Which of the films that contain tungsten has the required density of states near the Fermi level

Among 14 films that contain tungsten, we seek one whose density of states near the Fermi level is 0.280 states/eV per atom, to within 0.020 states/eV per atom. Each candidate is calculated in turn with r2SCAN, using the unnamed code. Earlier work has established the mean nearest-neighbour distance of all candidates. The values are as follows.

```
candidate        crystal structure                    film  mean nearest-neighbour distance (Å)
WB3(10-10)                    R-3m                   7.5 Å                               1.8163
WGe(001)                     P2_13                   5.0 Å                               2.5386
Zr2WSi2(100)                P4/mbm                   6.7 Å                               2.5872
W2Mo(10-10)              CdI2 type                  15.4 Å                               2.6456
WMoN2(10-10)                 P-3m1                   7.3 Å                               2.0944
TaW3Mo(010)                   Fmm2                   6.7 Å                               2.7078
V3Al2WC2(11-20)               P3m1                   4.4 Å                               2.1225
AlWO4(010)                  P2_1/c                   9.0 Å                               1.8424
NbW8(100)                        –  10 Å, W at the surface                               2.6476
Ta10CoRuW8(110)                  –  9 Å, Co at the surface                               2.6896
W2MoSi6(100)                  C2/m                  15.6 Å                               2.5558
WMoSi3Ge(010)                 Amm2                   6.8 Å                               2.5368
TaWSi4(010)                   Cmmm                  12.0 Å                               2.5520
TaWN2(100)                    Imm2                   7.3 Å                               2.1209
```

Among films that contain tungsten, a larger mean nearest-neighbour distance has mostly gone together with a higher density of states near the Fermi level in earlier results. We use this tendency to choose among the candidates.

1. The first candidate is NbW8(100). Its density of states near the Fermi level comes out as 0.656 states/eV per atom.
2. The value lies above the target, which points to a crystal with a smaller mean nearest-neighbour distance. For WMoN2(10-10), with 2.0944 Å, the result is 0.357 states/eV per atom.
3. Since the value is too high, the next candidate should have a smaller mean nearest-neighbour distance. We choose AlWO4(010) (1.8424 Å), which gives 0.399 states/eV per atom.
4. Contrary to the guide, the value for AlWO4(010) departs from the target. The mean nearest-neighbour distance does not account for everything, and the search is continued. As the result is too high, we proceed to WB3(10-10), whose mean nearest-neighbour distance of 1.8163 Å is smaller. The calculation gives 0.289 states/eV per atom.

This crystal is therefore the one sought, and the search ends here.